# Tuning the mean nearest-neighbour distance of AlGaBN3 (Cm) by varying the pressure

Here it is shown how the pressure can be found at which the mean nearest-neighbour distance of AlGaBN3 (Cm) equals 1.6850 Å to within 0.0020 Å. Each run is a calculation with LDA in CP2K. The choice of settings is limited, since a run can be set up only at 0, 4, 8 and 16 GPa.

A value of 1.7011 Å is found in the first run, which is made at 0 GPa. The result obtained so far is too high. This can be corrected by using the fact that pressure usually brings the atoms closer together. On that basis 8 GPa is chosen, giving 1.6837 Å.

The difference from the target, 1.6850 Å, is now within the tolerance, so the search can be ended. For exactly 1.6850 Å, a setting of about 7.40 GPa would be needed, if the runs are interpolated.